This page records a search for the biaxial strain in the (11-20) plane that brings the longitudinal speed of sound of ZnSiN2 (R-3m) to 8.81 km/s (tolerance 0.05 km/s), using PBEsol as implemented in Quantum ESPRESSO 7.5. Runs can be carried out at -2, -1, 0, +1 and +2 % and at no other settings.

At 0 %, the initial calculation yields 8.45 km/s. The value is too low. To establish which way to move, a further run is made at −2 %, with the result 8.97 km/s.

According to a straight line through the last two values, the target should be met at roughly −1.4 %. The run at −1 %, the nearest setting available, gives 8.72 km/s. The target of 8.81 km/s lies between the results for −2 % and −1 %, which are neighbouring settings, but neither result falls within the tolerance. The closer of the two is −1 %, with 8.72 km/s. Linear interpolation between the two results places the target at about −1.4 %.